**Matching a set minimum direct gap within a group of crystals that contain mercury**

We search 13 crystals that contain mercury for a minimum direct gap of 1.27 eV, within 0.06 eV. Each candidate needs its own calculation. These use HSE06 in the unnamed code. These calculations start from structures relaxed with r2SCAN. Each candidate comes with a known mean atomic mass. Here are the values.

| candidate | structure | mean atomic mass (u) |
|---|---|---|
| HgCdTe2 | Pmc2_1 | 142.1 |
| Mg5Hg2Te6Se | Imm2 | 97.7 |
| Zn2CdHgSe4 | R3m | 95.0 |
| CuAgHgSnSe4 | I-4 | 100.8 |
| AlAgHg2Te4 | I-42m | 130.8 |
| HgPb3Se4 | R-3m | 142.3 |
| GaCuHg2S4 | I-4 | 82.8 |
| Mg2Cd2HgTe5 | R3m | 111.2 |
| Zn3Hg2SeS4 | R3m | 80.5 |
| HgSO4 | Pmn2_1 | 49.4 |
| Cd4HgTe3Se2 | R3m | 119.1 |
| GaCuHg2Te4 | I-4 | 130.6 |
| Cd3HgS4 | P3m1 | 83.3 |

Earlier results for crystals that contain mercury show a trend. Those with a higher mean atomic mass mostly have a smaller minimum direct gap. We use this to choose the next candidate. The first candidate is Cd4HgTe3Se2. Its minimum direct gap comes out as 0.72 eV. We are below the target. Next is CuAgHgSnSe4, with a lower mean atomic mass of 100.8 u. Its result is 0.25 eV. With CuAgHgSnSe4, the result moved in the wrong direction. The rule of thumb failed here. Other factors besides the mean atomic mass must matter. The search goes on. We are below the target. Next is Zn3Hg2SeS4, with a lower mean atomic mass of 80.5 u. Its result is 1.28 eV. With 1.28 eV, Zn3Hg2SeS4 hits the target. The search ends after three runs.